**Searching among elemental crystals for a target bulk modulus**

Which of these 11 elemental crystals has a bulk modulus of 201 GPa, give or take 10 GPa? We work through them one by one with PBE runs in the unnamed code. For a start, here is the mean nearest-neighbour distance of each candidate from earlier calculations.

| candidate | structure | mean nearest-neighbour distance (Å) |
|---|---|---|
| Sr | fcc | 4.261 |
| Pd | fcc | 2.788 |
| Rh | fcc | 2.708 |
| Ir | fcc | 2.738 |
| Ge | diamond | 2.495 |
| Ru | fcc | 2.695 |
| C | P6_3/mmc | 1.542 |
| Cr | bcc | 2.466 |
| Ti | hcp | 2.879 |
| Rh | hcp | 2.698 |
| Rh | Fd-3m | 2.666 |

In earlier results for elemental crystals, those with a larger mean nearest-neighbour distance mostly showed a lower bulk modulus. So we lean on the mean nearest-neighbour distance when choosing. We started with Ti. Its bulk modulus comes out at 112 GPa. That falls short. Trying a smaller mean nearest-neighbour distance with Cr (2.466 Å) gives 260 GPa. A straight line through the last two results puts the target at a mean nearest-neighbour distance of about 2.631 Å. Of those left, Rh (Fd-3m) (2.666 Å) is closest, and it gives 198 GPa. That matches 201 GPa within the tolerance, so this is our crystal.